## Value of the biaxial strain in the (100) plane for a chosen volume per atom in ZrHfO4 (P-4m2)

The task is to find the biaxial strain in the (100) plane at which ZrHfO4 (P-4m2) has a volume per atom of 11.39 Å³, within 0.03 Å³, using PET-MAD-S 1.6 in UPET 0.3.1. Calculations are available only at the following settings: -1.2, 0, +1.2 and +2.4 %.

Starting at 0 %, the value comes out as 11.20 Å³. It is known that stretching a crystal usually gives it more volume. As the value is too low, the search moves to +1.2 % and obtains 11.37 Å³. The value falls inside the tolerance around the target, 11.39 Å³, and the search ends.